**Searching crystals of two elements for a wanted density**

Our question: which of 15 crystals of two elements has a density of 4.774 g/cm³, within 0.500 g/cm³? We calculate the density for one candidate at a time, with AM05 in Quantum ESPRESSO. We already know the mean atomic mass for every candidate. Here it is:

| candidate | structure | mean atomic mass (u) |
|---|---|---|
| Hf2N | CdI2 type | 123.7 |
| NbP | I4_1md | 61.9 |
| ZnF2 | rutile | 34.5 |
| LiO | P6_3/mmc | 11.5 |
| MgTe | zinc blende | 76.0 |
| PbSe | rock salt | 143.1 |
| WO3 | ReO3 type | 58.0 |
| LiN3 | R-3m | 12.2 |
| InPt3 | Cu3Au type | 175.0 |
| Li3Si | Cu3Au type | 12.2 |
| SiO2 | P3_121 | 20.0 |
| MgRh | CsCl type | 63.6 |
| Ta2O5 | Cmmm | 63.1 |
| SrO | zinc blende | 51.8 |
| Lu2O3 | R-3c | 79.6 |

We can use a trend seen in crystals of two elements. Those with a higher mean atomic mass mostly have a higher density.

We start with Hf2N. The result is 13.506 g/cm³.

Since the value exceeds the target, the next candidate should have a lower mean atomic mass. This is ZnF2, at 34.5 u, which yields 4.875 g/cm³.

This crystal meets the target, 4.774 g/cm³, and we stop after two runs.